At which strain along [1-100] under uniaxial stress does Ge3N4 (P6_3/m) attain a band gap of 2.09 eV (tolerance 0.01 eV)? This is addressed with PBEsol calculations performed in Quantum ESPRESSO 7.5. Calculations are available only at the following settings: 0, +0.5, +1 and +1.5 %.

The first run, at 0 %, gives 2.14 eV.

An extreme setting was tried first. Its result was too high, which leaves only the settings on one side of it. Of these, +1 % is run next and gives 2.09 eV. This meets the target of 2.09 eV within tolerance, and the search stops.